Pressure as a control on the mean nearest-neighbour distance of AlIn (R-3m)

We sought the pressure at which the mean nearest-neighbour distance of AlIn (R-3m) reached 2.9911 Å to within 0.0040 Å, using SevenNet-l3i5 calculations in SevenNet 0.13.0. The search was limited to the settings for which runs were possible, namely 0, 2, 4 and 8 GPa.

We started at 0 GPa, which gave 3.0439 Å. Because pressure usually brings the atoms closer together, and the value so far was too high, we moved to 4 GPa. It gave 2.9937 Å. That result lay close enough to the target of 2.9911 Å, so no further runs were made.